For AlGaO3 (Pmn2_1), the question is which biaxial strain in the (001) plane gives a volume per atom of 15.022 Å³ within 0.020 Å³. Each run is a MACE-MPA-0 calculation in MACE 0.3.16. Calculations are available only at -1, -0.5, 0, +0.5 and +1 %.

The search begins at +1 % with a result of 15.122 Å³. The value so far is too high. Since stretching a crystal usually gives it more volume, the next run uses 0 %, which gives 14.906 Å³.

A straight line through the last two runs reaches the target at about +0.54 %. The nearest available setting, +0.5 %, gives 15.018 Å³. This value is close enough to 15.022 Å³, so no further runs are needed. Total: three runs.